This section looks for the thickness of a film with (0001) faces that gives MgCd3 (P6_3/mmc) a surface energy of 0.481 J/m², within 0.002 J/m². All runs use PBE in SIESTA 5.4.2. Calculations are available only at 5.1, 7.6, 10.1 and 12.6 Å.

The starting point is 5.1 Å. There the value is 0.580 J/m².

A value that is too high came from the first run. That run used a setting at the end of the range. The remaining candidates all lie on one side. 10.1 Å comes next. The result is 0.485 J/m².

The last step went the right way but not far enough. The next run is at 12.6 Å, further on. It gives 0.481 J/m².

The target of 0.481 J/m² is reached within the tolerance. The search ends after three runs.